Tuning the elastic constant C12 of Ca (fcc) through the pressure

The aim of this part of the work was to locate the pressure for which the elastic constant C12 of Ca (fcc) equals 31.1 GPa within a tolerance of 0.8 GPa. The calculations were carried out with PET-OMAD-S in UPET. Since runs are possible only at 0, 1.5, 3 and 6 GPa, the answer is restricted to these values.

Starting at 0 GPa, we obtain 15.4 GPa. The opening run used an extreme setting and fell short of the target. This left settings on only one side to test, so 1.5 GPa was tried next and yielded 19.4 GPa. From a linear estimate through the previous two runs, the target should lie at about 5.9 GPa. The closest setting that can be used is 6 GPa, and it gives 31.3 GPa. This is close enough to the target of 31.1 GPa to fall within the tolerance, which ended the search.